### How to find the biaxial strain in the (10-10) plane that gives Cd3SeS2 (P-3m1) a wanted mean nearest-neighbour distance

Using PBEsol in Quantum ESPRESSO, we calculate the mean nearest-neighbour distance of Cd3SeS2 (P-3m1) at several settings of the biaxial strain in the (10-10) plane, looking for the one that gives 2.719 Å within 0.001 Å. Runs are available at 0, +0.5, +1 and +1.5 % and at no other settings.

Starting at 0 %, the calculation returns 2.730 Å. The value from the first run, made at the end of the range, is too high. The remaining settings all lie on one side, so +0.5 % comes next. It yields 2.726 Å. Drawing a straight line through the last two results, we expect the target near +1.38 %. We run at +1.5 %, the closest setting we can use, and get 2.719 Å. This is within the tolerance of the target, so the search ends here after three runs.